# Search over pressure for a set band gap in Hf3GeO8 (Cmmm)

This entry looks for the pressure at which Hf3GeO8 (Cmmm) has a band gap of 1.56 eV, within 0.01 eV. The runs use PBEsol in CP2K 2026.2. Structures were relaxed beforehand with r2SCAN. Calculations can be run at 0, 3, 6, 9 and 12 GPa and at no other settings.

Starting at 0 GPa gives a value of 1.53 eV.

The search began at the end of the range. That first value was too low. So the remaining settings all lie on one side. Next comes 6 GPa, which gives 1.59 eV.

A straight line through the last two runs reaches the target at about 3.0 GPa. The nearest available setting is 3 GPa. It gives 1.56 eV.

This is within the tolerance of the target. The search ends.

All runs described above are listed below in the order they were made.

```
pressure (GPa)  band gap (eV)
0                        1.53
6                        1.59
3                        1.56
```